Finding a crystal with a set minimum direct gap among crystals of three elements

This part of the report searches 15 crystals of three elements for one with a minimum direct gap of 4.0 eV, within 0.2 eV, and the minimum direct gap of each candidate is calculated in turn with HSE06 in the unnamed code.

Since the mean atomic mass is already available for every candidate, it is given in the following table.

```json
[
  {"candidate": "CaNiO2", "structure": "Cmcm", "mean atomic mass (u)": 32.69},
  {"candidate": "SnPb6Se7", "structure": "R-3m", "mean atomic mass (u)": 136.76},
  {"candidate": "Na3VTe4", "structure": "P-43m", "mean atomic mass (u)": 78.79},
  {"candidate": "YVO4", "structure": "I4_1/a", "mean atomic mass (u)": 33.97},
  {"candidate": "TiZnO3", "structure": "R-3", "mean atomic mass (u)": 32.25},
  {"candidate": "ScInS2", "structure": "P6_3/mmc", "mean atomic mass (u)": 55.97},
  {"candidate": "Ca6SeS5", "structure": "P-62m", "mean atomic mass (u)": 39.98},
  {"candidate": "CaWO4", "structure": "I4_1/a", "mean atomic mass (u)": 47.99},
  {"candidate": "ZnHg3Te4", "structure": "P-43m", "mean atomic mass (u)": 147.19},
  {"candidate": "Zn2SeS", "structure": "P-4m2", "mean atomic mass (u)": 60.45},
  {"candidate": "In2Ge2O7", "structure": "C2/m", "mean atomic mass (u)": 44.26},
  {"candidate": "LaLuSe3", "structure": "Pnma", "mean atomic mass (u)": 110.16},
  {"candidate": "GeSn4Te5", "structure": "I4", "mean atomic mass (u)": 118.55},
  {"candidate": "Sn2Pb3S5", "structure": "R-3m", "mean atomic mass (u)": 101.93},
  {"candidate": "CaMg3Se4", "structure": "Cm", "mean atomic mass (u)": 53.61}
]
```

Since earlier results for crystals of three elements show that a higher mean atomic mass generally comes with a smaller minimum direct gap, this was used as a guide in the search.

I started with CaMg3Se4, and its minimum direct gap comes out as 3.5 eV. The value is below the target, so the search moves to a candidate with a lower mean atomic mass. This is In2Ge2O7, whose mean atomic mass is 44.26 u, and it gives 3.9 eV. Since this result lies within the tolerance, this crystal is the one being looked for, and the search was complete after two runs.